Among 11 crystals that contain calcium, we look for one with an isotopically pure lattice thermal conductivity at 300 K of 7.90 W/(m K), within 0.30 W/(m K). The isotopically pure lattice thermal conductivity at 300 K is calculated for one candidate at a time with PBEsol in VASP. The starting point is the transverse speed of sound of each candidate, which earlier calculations have already supplied:

```
candidate          structure  transverse speed of sound (km/s)
Ca3Sb2                 P-3m1                               2.1
CaHgF4                P4/nmm                               2.1
CaTi2PbO6               Pmm2                               2.4
CaAlAsO               P6_3mc                               3.5
BaCaLi2Sb2             P-3m1                               2.6
BaCa2Sb2               P-3m1                               2.1
CsCaF3      cubic perovskite                               2.6
CaS                rock salt                               4.0
SrCa3O4                Pm-3m                               4.3
Ca2Si           antifluorite                               3.6
Ca2AsBr                 R-3m                               2.4
```

Previous results for crystals that contain calcium point to a pattern. Those with a higher transverse speed of sound tend to have a higher isotopically pure lattice thermal conductivity at 300 K, and this pattern steers the search.

Starting with CaHgF4, we find an isotopically pure lattice thermal conductivity at 300 K of 2.24 W/(m K). Too low, so we move to a higher transverse speed of sound. The choice is BaCaLi2Sb2, whose transverse speed of sound is 2.6 km/s, and its result is 2.09 W/(m K). Against expectation, the result for BaCaLi2Sb2 is further from the target than before. The transverse speed of sound is only part of the story, and the search proceeds. Since the value falls short, the search moves to CaAlAsO, whose transverse speed of sound of 3.5 km/s is higher. It gives 7.72 W/(m K). The value now falls within the accepted range around the target, so this is the crystal the search was after.